Finding the biaxial strain in the (0001) plane that gives Al2BP3 (P3m1) a chosen density

The question here is at which biaxial strain in the (0001) plane the density of Al2BP3 (P3m1) reaches 2.511 g/cm³, to within 0.005 g/cm³. We answer it with PET-OMat-S calculations in UPET. Runs were not possible at arbitrary settings. We could use -2.4, -1.6, -0.8 and 0 % and no others.

A first run at 0 % returns 2.453 g/cm³. The result so far is too low. Since stretching a crystal usually lowers its density, the next setting should lie on the side that corrects this, so we ran −1.6 %, which gave 2.513 g/cm³. At −1.6 % we get 2.513 g/cm³, close enough to 2.511 g/cm³, so the search ends after two runs.